This section finds the biaxial strain in the (0001) plane that gives AlGa2N3 (P3m1) a minimum direct gap of 3.160 eV, within 0.020 eV. All runs used HSEsol as implemented in VASP. The structures used here had been relaxed with PBEsol. Only 0, +1, +2 and +3 % are available as settings for the runs.

At 0 %, the result is 3.618 eV.

Since the first run used an extreme setting and came out too high, the search could only continue in one direction. +1 % was next and gave 3.526 eV.

The value moved toward the target but did not reach it. The next run, at +3 %, gives 3.163 eV.

The search stops here, since the result matches 3.160 eV within the tolerance.